### Screening crystals that contain palladium for a chosen density

Aim of this series: pick out, from 10 crystals that contain palladium, a crystal with a density of 8.1 g/cm³ within 0.3 g/cm³, calculating one candidate at a time with SevenNet-l3i5 in SevenNet 0.13.0.

The mean atomic mass of each candidate was already known:

| candidate | structure | mean atomic mass (u) |
|---|---|---|
| PdSi | Pnma | 67 |
| PdPt3Si3Ge | Pm | 106 |
| CoPdF4 | Cmmm | 40 |
| NdPd2As2 | I4/mmm | 101 |
| Pd2Pt | Cmmm | 136 |
| NiPdPt2 | Pmmm | 139 |
| Fe6Co5Pd | Pmmm | 61 |
| Fe3Pd | Cu3Au type | 68 |
| PdRuSiGe | P2_1 | 77 |
| Ho2ZnPd | P4/mmm | 125 |

Guide for the choice: in earlier results for crystals that contain palladium, those with a higher mean atomic mass mostly also had a higher density.

A first calculation on NiPdPt2 gave a density of 15.9 g/cm³.

To bring the value down toward the target, a lower mean atomic mass was tried: Fe6Co5Pd, at 61 u, which gave 8.6 g/cm³.

Too high, so a crystal with a lower mean atomic mass was taken next: CoPdF4 (mean atomic mass 40 u). It gave 5.1 g/cm³.

The search ended without a match. The results so far and the rule guiding the search indicated that the wanted crystal should have a mean atomic mass between 40 u and 61 u, but none of the untried candidates fell in that range. The closest result was that of Fe6Co5Pd, at 8.6 g/cm³.